**Screening crystals that contain hafnium for a desired formation energy**

This search covers 12 crystals that contain hafnium. The target is a formation energy of -1.4372 eV/atom, within 0.1000 eV/atom, calculated with PBEsol in Quantum ESPRESSO for one candidate at a time.

Known values of the mean atomic mass for the candidates are as follows.

```
candidate,structure,mean atomic mass (u)
Ba2SrHf3O9,P4/mmm,69.4
HfAlPd2,I4/mmm,104.6
HfCoPtSi2,Cmme,97.7
Hf2MoCN2,P3m1,82.2
Ba2Hf2P3Cl3,P-6m2,83.1
Hf3Ge3N8,R3,61.8
Hf2Nb2CrN5,R3m,66.5
Zr4HfO10,I4/mmm,46.9
ZrHf3O8,C222,62.9
ZrHf3SiCN2,P1,86.9
La2HfZnO6,Fm-3m,61.8
HfRuTe,half-Heusler,135.7
```

The choice is guided by earlier results for crystals that contain hafnium: in these, a higher mean atomic mass mostly accompanies a higher formation energy. The search begins with Zr4HfO10. Its formation energy is calculated as -3.5222 eV/atom. The value lies below the target. The next candidate has a higher mean atomic mass: ZrHf3SiCN2, at 86.9 u, which gives -1.2245 eV/atom. By a linear estimate from the last two results, the target corresponds to a mean atomic mass of about 83.2 u. The nearest remaining candidate is Ba2Hf2P3Cl3, at 83.1 u. It gives -1.4178 eV/atom. The target is met by Ba2Hf2P3Cl3, with a value of -1.4178 eV/atom.